Which of the 13 crystals that contain thallium reaches a density of 7.1 g/cm³, within 0.2 g/cm³? The candidates are calculated in turn with r2SCAN, using VASP.

The mean atomic mass is already known for each candidate and is listed below.

\begin{tabular}{lr}
\hline
candidate & mean atomic mass (u) \\
\hline
Tl2SeS (Ima2) & 129.9 \\
TlBS3 (P2\_1/c) & 62.3 \\
InTlTe2 (I4/mcm) & 143.6 \\
In3Tl5Te4 (P3m1) & 156.4 \\
TlBi2 (P6/mmm) & 207.4 \\
KTl2Bi3S6 (C2/m) & 105.6 \\
AlTlSb2 (P-4m2) & 118.7 \\
TlPbBr3 (R-3c) & 130.3 \\
Mg2AlTl (F-43m) & 70.0 \\
TlAuTe2 (I-4m2) & 164.1 \\
KTlBr2 (P-3m1) & 100.8 \\
Tl2MoCl6 (Fm-3m) & 79.7 \\
TlAgS2 (I-4m2) & 94.1 \\
\hline
\end{tabular}

For crystals that contain thallium, earlier results indicate that a higher mean atomic mass mostly goes with a higher density, and the choice of candidates is guided by this.

We begin with Tl2MoCl6, which gives 5.0 g/cm³. The result falls short of the target. The next candidate therefore has a higher mean atomic mass: TlPbBr3 (130.3 u), which gives 5.7 g/cm³. Since the value lies below the target, TlAuTe2 follows, with its higher mean atomic mass of 164.1 u. It yields 8.9 g/cm³. A linear estimate from the last two results suggests a mean atomic mass of about 145.1 u. The closest remaining candidate is InTlTe2, at 143.6 u, which yields 7.0 g/cm³. Since this is within the tolerance, this crystal is the one that was looked for.